Calculations with PBE in VASP are used to find a suitable thickness of a film with (110) faces for HgSe (zinc blende). The target is a minimum direct gap of 0.308 eV. The tolerance is 0.040 eV. The available settings are limited to 4.4, 6.6, 8.9 and 11.1 Å.

A first calculation is made at 4.4 Å. It returns 1.117 eV.

The first run used the setting at one end of the range, and its value is too high. Only settings on one side of it remain. The next run uses 6.6 Å. It gives 0.662 eV.

The last step fell short. The search continues past it, at 8.9 Å. The calculation gives 0.584 eV.

The value approached the target but did not reach it. The setting is moved further, to 11.1 Å. There the value is 0.310 eV.

This value lies within the tolerance. The search is complete after four runs.